At which biaxial strain in the (001) plane does the minimum direct gap of Ti3SiO8 (C2/m) come to 1.54 eV, within 0.01 eV? This is determined here by calculations with PBE, carried out in CP2K 2026.2. Runs can be performed at -0.8, 0, +0.8 and +1.6 %, and at no settings in between.

A first calculation at 0 % returns 1.48 eV.
To learn which way the value moves, a second run is made at −0.8 %, since the result so far is too low. This run gives 1.54 eV.
That value is close enough to the target of 1.54 eV, and no further runs are needed.